### Selecting from crystals that contain scandium by longitudinal speed of sound

Target: longitudinal speed of sound of 3.50 km/s ± 0.20 km/s among 11 crystals that contain scandium. Candidates are calculated one by one with optB86b-vdW in VASP.

The candidates and their mean nearest-neighbour distances, as found in earlier calculations, are as follows.

```
candidate	mean nearest-neighbour distance (Å)
Sc4Al3Ru (Im-3m)	2.873
ScN (zinc blende)	2.108
ScGa3 (Cu3Au type)	2.887
ScAl3N4 (P-43m)	1.940
ScSi3 (Cu3Au type)	2.802
Sc3AlN4 (P-43m)	2.004
Sc2InN3 (P-3m1)	2.260
ScIn3 (Cu3Au type)	3.176
ScIr3 (Cu3Au type)	2.776
YScN2 (P4/mmm)	2.349
ScAl3 (Cu3Au type)	2.892
```

Earlier results for crystals that contain scandium show that those with a larger mean nearest-neighbour distance mostly have a lower longitudinal speed of sound. This guides the choice of the next candidate.

Run 1, Sc2InN3: 7.89 km/s. Above target. Next is ScIn3, with a larger mean nearest-neighbour distance of 3.176 Å: 3.62 km/s. This crystal matches the target within the tolerance, which ends the search after two runs.